Which of these 11 crystals that contain potassium reaches a refractive index of 2.10 within 0.02? Running them in turn with PBEsol in VASP. Known from earlier runs: the band gap of each candidate. See the table.

| candidate | band gap (eV) |
|---|---|
| KAgBr2 (P4/mmm) | 0.9 |
| K2BrClO6 (R3m) | 4.3 |
| KYO2 (R-3m) | 4.0 |
| CsKSe (half-Heusler) | 1.8 |
| RbKAlAgF6 (F-43m) | 3.0 |
| K2InAgF6 (Fm-3m) | 1.4 |
| K2CdH4 (I4/mmm) | 1.0 |
| K4HCl3 (Pm-3m) | 3.7 |
| KIn2Cl3 (Immm) | 2.0 |
| KTlBr2 (P-3m1) | 3.1 |
| KSbS2 (C2/c) | 1.3 |

For crystals that contain potassium, a larger band gap mostly goes with a lower refractive index. That is from earlier results. We use it to pick the next candidate. Began with RbKAlAgF6, which gives 1.52. Too low a result points to a smaller band gap, and KAgBr2, at 0.9 eV, is calculated next, yielding 2.10. This is the one. We stop here.